This section identifies which of 8 crystals with the rock-salt structure that contain bismuth has a density of states near the Fermi level of 0.63 states/eV per atom, within 0.02 states/eV per atom. The density of states near the Fermi level is calculated for one candidate at a time with PBEsol in GPAW 26.7.0.

Each candidate's volume per atom has been determined in earlier calculations. The values are as follows.

| candidate | volume per atom (Å³) |
|---|---|
| SnBi | 30.52 |
| YBi | 30.30 |
| ScBi | 26.16 |
| PdBi | 22.33 |
| NiBi | 19.23 |
| InBi | 29.66 |
| CuBi | 21.06 |
| LaBi | 35.27 |

For crystals with the rock-salt structure that contain bismuth, previous results show a lower density of states near the Fermi level in most cases where the volume per atom is larger. This relation directs the search.

The initial calculation, for ScBi, yields 0.20 states/eV per atom. This is too low, so a crystal with a smaller volume per atom is taken next: NiBi, whose volume per atom is 19.23 Å³. It gives 0.64 states/eV per atom. This crystal thus meets the target of 0.63 states/eV per atom within the tolerance and ends the search after two runs.